Calculations with r2SCAN in GPAW are used to determine the biaxial strain in the (001) plane at which the band gap of MgAlInO4 (Imma) equals 3.526 eV, within a tolerance of 0.010 eV. The setup permits calculations at -2.25, -1.5, -0.75 and 0 %, and no other values can be chosen.

Starting at 0 %, the value comes out as 3.388 eV. An extreme setting was tried first. Its result falls short of the target, which leaves settings on one side only. Next: -1.5 %, with 3.530 eV. This result lies within the tolerance of the target, and the search ends here. An interpolation between the runs places the exact value of 3.526 eV at about -1.458 %.